The question is which of 11 films that contain copper reaches a surface energy of 1.32 J/m², with a tolerance of 0.02 J/m². Candidates are calculated individually with EAM in LAMMPS 22 Jul 2025. The table lists the mean nearest-neighbour distance of each candidate, taken from earlier calculations.

| candidate | crystal structure | film | mean nearest-neighbour distance (Å) |
|---|---|---|---|
| CoNi2Cu3(110) | Pmmm | 8.2 Å | 2.49 |
| CoCu3Ag(010) | Imm2 | 3.7 Å | 2.54 |
| NiCu5(001) | P2/m | 12.5 Å | 2.52 |
| Al2CuAg(100) | Imm2 | 8.7 Å | 2.68 |
| CoNiCu(100) | Imm2 | 3.7 Å | 2.46 |
| Cu9Au2Pt(0001) | P-3m1 | 6.4 Å | 2.58 |
| CoCuAg2(010) | C2/m | 8.0 Å | 2.59 |
| Al3Cu4(11-20) | R-3m | 5.4 Å | 2.52 |
| Cu5Au(001) | P2/m | 19.3 Å | 2.55 |
| Al4Cu(001) | Immm | 21.1 Å | 2.65 |
| Cu5Au2(100) | C2/m | 4.4 Å | 2.48 |

The candidates are films that contain copper. For such films that contain copper, earlier results link a larger mean nearest-neighbour distance with a lower surface energy in most cases. The choice relies on this link.

The search starts with NiCu5(001), which gives 1.46 J/m².

To bring the value down, Cu5Au(001) is calculated next, with a larger mean nearest-neighbour distance of 2.55 Å. It yields 1.31 J/m².

With this result the target of 1.32 J/m² is met, and the search stops after two runs.